To find the biaxial strain in the (100) plane at which the volume per atom of GaAlAs2 (Cm) comes to 22.43 Å³, give or take 0.06 Å³, I did a series of PBEsol runs in GPAW 26.7.0. Runs are possible at -1.6, -0.8, 0, +0.8 and +1.6 % and at no other settings.

At 0 % the result is 22.99 Å³. The result so far is too high. Since stretching a crystal usually gives it more volume, I moved to -0.8 %, which gives 22.71 Å³. By a straight line through the two latest results the target lies at about -1.60 %. At -1.6 %, the closest available, I get 22.43 Å³. This meets the target of 22.43 Å³ within the tolerance, and I stopped after three runs.

The table below lists every run from this page in the order they were done.

| strain (%) | volume per atom (Å³) |
|---|---|
| 0 | 22.99 |
| -0.8 | 22.71 |
| -1.6 | 22.43 |